Suppose we need a crystal with a maximum zone-centre phonon frequency without LO shift of 390.61 cm⁻¹, within 20.00 cm⁻¹, and we have 15 crystals of four elements to choose from. The maximum zone-centre phonon frequency without LO shift is calculated with PBEsol in VASP 6.6.1, one candidate at a time. For each candidate we also know the mean nearest-neighbour distance from previous calculations. These values are collected in the following table.

| candidate | mean nearest-neighbour distance (Å) |
|---|---|
| Sr2HfSnO6 (Fm-3m) | 2.208 |
| Ba3HfSn2O9 (P-3m1) | 2.238 |
| LuScAl2O6 (P-6m2) | 2.037 |
| Y2GaBN4 (P3m1) | 1.880 |
| LiGeBO4 (I-4) | 1.591 |
| CsHgAs3O6 (R3) | 1.912 |
| Be3CdTe3Se (Pmm2) | 2.379 |
| Lu2ScAlO6 (C2/m) | 1.973 |
| MgZn2TeS2 (P3m1) | 2.412 |
| NaCeTi2O6 (Fm-3m) | 2.082 |
| Be4PbSe4S (Imm2) | 2.269 |
| Zn2Cd3Se2S3 (Cm) | 2.429 |
| SiGeAs2O (Cc) | 1.981 |
| Al2Ga2Sb3P (P-4m2) | 2.566 |
| K2SnAs2S6 (P-3) | 2.465 |

A helpful pattern comes from earlier results for crystals of four elements: when the mean nearest-neighbour distance is larger, the maximum zone-centre phonon frequency without LO shift is mostly lower. We use this to decide where to look.

1. We begin with CsHgAs3O6, whose maximum zone-centre phonon frequency without LO shift comes out as 801.88 cm⁻¹.
2. To bring the value down toward the target, we pick a crystal with a larger mean nearest-neighbour distance, namely Be3CdTe3Se with 2.379 Å. It yields 514.64 cm⁻¹.
3. The result is too high. Following our rule, we turn to K2SnAs2S6, which has a larger mean nearest-neighbour distance of 2.465 Å, and obtain 387.42 cm⁻¹.

This crystal therefore meets the target of 390.61 cm⁻¹ within the tolerance, and the search stops after three runs.